One at a time, candidates from 14 crystals that contain tellurium are calculated with PBEsol in the unnamed plane-wave code, until one shows a maximum zone-centre phonon frequency without LO shift of 129.8 cm⁻¹ within 10.0 cm⁻¹.

Earlier calculations give the mean nearest-neighbour distance of each candidate, as listed below.

| candidate | structure | mean nearest-neighbour distance (Å) |
|---|---|---|
| TaNbTe8 | P422 | 2.865 |
| Sn5Te4Se | I4/mmm | 3.068 |
| Ag2HgSnTe3S | Cc | 2.599 |
| Lu2SnTe | I-42d | 2.897 |
| In2SnTe | I-42d | 2.822 |
| Cd3TeSe2 | Cmc2_1 | 2.665 |
| Zn5PbTe3Se3 | P3m1 | 2.552 |
| Cu2HgSnTe4 | I-42m | 2.616 |
| CdAg2SiTe4 | I-42m | 2.626 |
| ThGeTe | I4/mmm | 3.064 |
| Hg6Te3Se2S | P3m1 | 2.681 |
| Ag2SnTe2Se | Cmc2_1 | 2.660 |
| Mg3BeTe4 | P-43m | 2.588 |
| Th2TeN2 | I4/mmm | 2.572 |

Earlier results for crystals that contain tellurium show that those with a larger mean nearest-neighbour distance mostly have a lower maximum zone-centre phonon frequency without LO shift. This guides the choice of the next candidate. The first candidate is Cd3TeSe2, with a maximum zone-centre phonon frequency without LO shift of 186.9 cm⁻¹. That is too high, so a crystal with a larger mean nearest-neighbour distance comes next: In2SnTe, whose mean nearest-neighbour distance is 2.822 Å. It gives 191.4 cm⁻¹. The result for In2SnTe moved away from the target, against the rule of thumb, so the mean nearest-neighbour distance is not all that counts. The search continues. Since the value is too high, the search turns to a larger mean nearest-neighbour distance, choosing Lu2SnTe (2.897 Å). It gives 166.3 cm⁻¹. Joining the last two results with a straight line points to a mean nearest-neighbour distance of roughly 3.006 Å. Of those left, ThGeTe, at 3.064 Å, is nearest. It gives 188.9 cm⁻¹. The result for ThGeTe does not follow the rule of thumb and lies further from the target. Other factors besides the mean nearest-neighbour distance play a part, and the search goes on. To bring the value down, a crystal with a larger mean nearest-neighbour distance is chosen: Sn5Te4Se, at 3.068 Å. It gives 127.5 cm⁻¹. This crystal is the one that was looked for, so the search ends after five runs.